# Selection from crystals that contain indium by shear modulus

Candidates: 13 crystals that contain indium. Target: a shear modulus of 20.41 GPa, within 2.00 GPa. Method MACE-MPA-0+D3(BJ), code MACE 0.3.16, one candidate per run. The mean nearest-neighbour distance of each candidate is known from previous calculations:

```
candidate         structure  mean nearest-neighbour distance (Å)
Ga2In2Bi3As             R3m                                2.712
In3Sb3SeS8               Cm                                2.621
Al4In4Te2Se3S3         P3m1                                2.558
NbInC2               P6_3mc                                2.082
Ga3In9TeSe9S2          P31m                                2.603
MgHfIn6O12               C2                                2.058
Al2In2Sb3P             Pmm2                                2.563
HfIn4Si2GeO14            Cm                                1.805
AlIn5WO12                P1                                1.988
InSb            zinc blende                                2.826
In2CdO4              spinel                                2.204
InSe               P6_3/mmc                                2.660
Y5Sc3In4N12           I-4m2                                2.305
```

The choice follows a trend seen in earlier results for crystals that contain indium: where the mean nearest-neighbour distance is larger, the shear modulus is mostly lower.

For In2CdO4, the first candidate, the shear modulus comes out as 43.85 GPa.

The result exceeds the target. Next is a crystal with a larger mean nearest-neighbour distance, Al2In2Sb3P (2.563 Å), which gives 21.87 GPa.

It matches the target of 20.41 GPa. Search complete after two runs.